For TaNi6W (P-6m2), we need the biaxial strain in the (0001) plane at which its density comes to 12.99 g/cm³ within 0.02 g/cm³. We find it with r2SCAN runs in VASP 6.6.1. Only the settings -2.4, -1.6, -0.8 and 0 % are available for runs.

At 0 %, the first result is 12.59 g/cm³. It is known that stretching a crystal usually lowers its density. As the current value is too low, the search moves to -0.8 % and obtains 12.72 g/cm³.

The linear estimate from the last two runs is about -2.46 %. At -2.4 %, the nearest setting available, the result is 13.00 g/cm³. This lies within the tolerance of the target, so the search ends after three runs.